## Films that contain lithium: a search by ionisation energy

Task: among 8 films that contain lithium, find one with an ionisation energy of 6.1 eV, within 0.1 eV. Each candidate is calculated in turn with PBE+D3(BJ) in CP2K 2026.2. The crystal structures were relaxed beforehand with a different method, PBEsol. The band gap of every candidate is known from earlier calculations. Here they are.

```
candidate           crystal structure    film  band gap (eV)
Sr2Li2TeC(100)                 Pmn2_1   8.2 Å           0.30
LiZnN(110)               half-Heusler  10.3 Å           0.65
Na3LiAgBr2Cl3(100)               Imm2   7.9 Å           2.39
LiAgTe(110)              half-Heusler   4.6 Å           1.48
Li2SnN2(10-11)                  P-3m1   5.0 Å           1.22
LiAgF4(001)                    P2_1/c   8.1 Å           1.22
LiGaS2(100)                    Pna2_1   9.8 Å           2.45
NaLiCl2(11-20)                   R-3m   9.4 Å           4.61
```

For films that contain lithium, those with a larger band gap mostly have a higher ionisation energy. This guides the choice. The first candidate is Li2SnN2(10-11). Its ionisation energy comes out as 3.2 eV. The value is too low. A larger band gap should help, so we try LiGaS2(100) (2.45 eV). It gives 6.1 eV. This crystal fits. The search stops here.